**Choice of biaxial strain in the (001) plane to reach a specified volume per atom for NbCr2 (cubic Laves)**

Using GPAW with PBE, a series of runs is made to locate the biaxial strain in the (001) plane at which the volume per atom of NbCr2 (cubic Laves) matches 14.203 Å³ to within 0.010 Å³. Runs may be carried out at 0, +1, +2 and +3 %, and at no other settings.

At 0 %, the starting point, the result is 13.931 Å³.

The value so far is too low. Since stretching a crystal usually gives it more volume, the next setting lies on the side this indicates, and +2 % gives 14.113 Å³.

Fitting a straight line to the last two results puts the target at roughly +3.0 %. The closest setting that can be used is +3 %, and it gives 14.198 Å³.

With this the target of 14.203 Å³ is met to within tolerance, and no further runs are needed.

For reference, the runs are summarised below in the sequence in which they were made.

| strain (%) | volume per atom (Å³) |
|---|---|
| 0 | 13.931 |
| 2 | 14.113 |
| 3 | 14.198 |